Task for Hg2GeSe4 (I-4): tune the biaxial strain in the (100) plane until the density hits 7.15 g/cm³, within 0.01 g/cm³. All runs use PBEsol in VASP 6.6.1. The only settings we can calculate are 0, +0.5, +1 and +1.5 %.

We start at 0 % and get 7.18 g/cm³. The current value is too high. Because stretching a crystal usually lowers its density, the search continues with +0.5 % and gets 7.15 g/cm³. This meets the target of 7.15 g/cm³, so no further runs are needed.